Determination of the biaxial strain in the (001) plane that yields a prescribed volume per atom in Y2AlSi2 (Immm)

The biaxial strain in the (001) plane at which the volume per atom of Y2AlSi2 (Immm) reaches 20.802 Å³, within 0.030 Å³, is sought here by calculations with r2SCAN in VASP 6.6.1. The settings considered here are restricted to -0.75, 0, +0.75 and +1.5 %.

An initial run is made at 0 % and results in 20.349 Å³. It is known that stretching a crystal usually gives it more volume. With the current value too low, the calculation was therefore repeated at +1.5 %, which yielded 20.789 Å³. The target is thus reached within the tolerance, and the search was completed after two runs.